Aim: find which of 15 crystals of the Cu3Au type that contain silver reaches a maximum zone-centre phonon frequency without LO shift of 146.9 cm⁻¹, give or take 4.0 cm⁻¹. Method PET-OMat-S, program UPET, one crystal at a time.

Table of volume per atom for the candidates, taken from earlier calculations:

```
candidate  volume per atom (Å³)
Ag3Pt                    17.030
Fe3Ag                    13.401
CoAg3                    16.404
FeAg3                    16.726
AlAg3                    17.136
CuAg3                    16.376
AgMo3                    15.903
AgPt3                    15.979
Nb3Ag                    18.150
AgRu3                    14.628
HfAg3                    19.031
Hf3Ag                    20.910
NiAg3                    15.960
Cu3Ag                    13.313
Ag3Sb                    19.718
```

I go by a trend from earlier results for crystals of the Cu3Au type that contain silver: the ones with a larger volume per atom mostly have a lower maximum zone-centre phonon frequency without LO shift.

For AgPt3, the first candidate, the maximum zone-centre phonon frequency without LO shift is 186.2 cm⁻¹.

Above target, so I go to Nb3Ag, with a larger volume per atom of 18.150 Å³, and get 219.8 cm⁻¹.

Nb3Ag does not follow the guide: its result is further off. So volume per atom is not the only thing that matters, and I continue. Since the value is too high, I pick Hf3Ag, whose volume per atom is larger at 20.910 Å³. Result: 144.7 cm⁻¹.

It matches 146.9 cm⁻¹ within the tolerance, so this is the crystal I wanted.